Calculations with PBEsol in VASP 6.6.1 are used to locate the share of Se replaced by S at which the lattice parameter a of CdHgTeSe (R3m) equals 4.424 Å to within 0.006 Å. Runs are available only at 0, 33.3, 66.7 and 100 %.

We begin at 33.3 % and obtain 4.439 Å. The value exceeds the target. With a single point the direction is unknown, so the next run is at 0 %, giving 4.470 Å. The last step went the wrong way, so the next run is on the other side, at 100 %. It gives 4.375 Å. The target falls between 33.3 % and 100 %. A run at 66.7 % gives 4.407 Å. The target of 4.424 Å lies between the results for the neighbouring settings 33.3 % and 66.7 %, but neither is within the tolerance. The closest is 33.3 %, with 4.439 Å. A straight line between the two results reaches the target at about 49 %.